# The longitudinal speed of sound of crystals of space group Pm-3m: a screening study

PET-OMAD-S calculations in UPET, done one candidate at a time, are used to find which of 11 crystals of space group Pm-3m has a longitudinal speed of sound within 0.200 km/s of 3.152 km/s.

From earlier calculations we already know the volume per atom of every candidate, as the following table shows.

\begin{tabular}{lr}
\hline
candidate & volume per atom (Å³) \\
\hline
Ba4Te3Se & 40.35 \\
Ca3PbTe4 & 31.85 \\
Ti3CdC & 14.68 \\
Li3AgBr4 & 21.19 \\
Sc4BiSb3 & 24.85 \\
La4TeS3 & 26.99 \\
ScZr3N4 & 11.60 \\
Ba3CdO4 & 19.23 \\
Sc4AsP3 & 18.51 \\
NbO & 12.29 \\
Sr3CaSe4 & 28.72 \\
\hline
\end{tabular}

We can use a trend from earlier results for crystals of space group Pm-3m: those with a larger volume per atom mostly show a lower longitudinal speed of sound.

Ti3CdC is the first candidate. Its result is 6.697 km/s.

The result lies above the target, so we pick Ca3PbTe4, whose volume per atom of 31.85 Å³ is larger. Its result is 3.601 km/s.

This is too high, so we move to a crystal with a larger volume per atom: Ba4Te3Se, with 40.35 Å³. It gives 3.244 km/s.

This matches the target of 3.152 km/s within the tolerance, so this crystal is the one we were looking for, found after three runs.